### Screening of crystals that contain carbon for a target Young's modulus

Among 11 crystals that contain carbon, a crystal with a Young's modulus of 384.72 GPa, within 10.00 GPa, was sought. The Young's modulus was calculated for one candidate at a time with PET-MAD-S 1.6 in UPET.

The table below lists the formation energy of each candidate as known from earlier calculations.

| candidate | structure | formation energy (eV/atom) |
|---|---|---|
| Y6GaInC2 | Fm-3m | −0.684 |
| TiNb4C2N3 | R-3m | −1.056 |
| Ta5VC6 | P-3m1 | −0.703 |
| Hf2MoCN2 | P3m1 | −1.269 |
| B2CS | R3m | −0.199 |
| Nb5MoB3C3 | P3m1 | −0.543 |
| Si4Ge2SnC3 | P3m1 | 0.350 |
| Si2Ge3Sn2C | R3m | 0.264 |
| Ta2C | P-31m | −0.692 |
| GaAgB4C4 | P2/m | 0.131 |
| Y6Tl2SiC | Fm-3m | −0.491 |

For crystals that contain carbon, earlier results indicate that the Young's modulus tends to be lower when the formation energy is higher. This was used to select the next candidate.

For Ta2C, the first candidate, the calculated Young's modulus is 354.50 GPa. Too low. Moving to a lower formation energy, the next candidate is Ta5VC6 (−0.703 eV/atom), which yields 379.26 GPa. This crystal is the one sought, and the search ends after two runs.